The task is to find, among 8 crystals that contain aluminium, one whose minimum direct gap is 1.422 eV to within 0.100 eV. Each candidate is calculated separately with PBE+D3(BJ) in Quantum ESPRESSO 7.5. These calculations use structures that had already been relaxed with PBE. The mean atomic mass of every candidate is already known and is listed below.

| candidate | mean atomic mass (u) |
|---|---|
| Li2Al2SiGe3O12 (P1) | 25.3 |
| AlB2N3 (Cmc2_1) | 15.1 |
| AlB5P6 (Cm) | 22.2 |
| AlGaIn2S6 (Cm) | 51.9 |
| AlGaIn2Se6 (Cm) | 80.0 |
| AlGaIn2O6 (Cm) | 42.2 |
| Al2GaN3 (Immm) | 27.6 |
| AlGaCu2S4 (I-4) | 44.0 |

In crystals that contain aluminium, as earlier results show, the minimum direct gap is mostly smaller where the mean atomic mass is higher. This points to which candidate to take.

First, AlGaIn2Se6 is calculated. The result is 0.699 eV.

The value falls short of the target, which points to a crystal with a lower mean atomic mass. AlGaIn2S6 has 51.9 u, and its calculation gives 1.297 eV.

A straight line through the last two results puts the target at a mean atomic mass of about 46.0 u. Among the remaining candidates, AlGaCu2S4 comes nearest, with 44.0 u, and gives 1.014 eV.

This runs against the rule of thumb: AlGaCu2S4 takes us further from the target. Other factors besides the mean atomic mass play a part, so the search goes on. Since the value is too low, we choose AlGaIn2O6, whose mean atomic mass is lower, at 42.2 u. Its result is 1.415 eV.

Its value matches the target of 1.422 eV within the tolerance, and the search stops after four runs.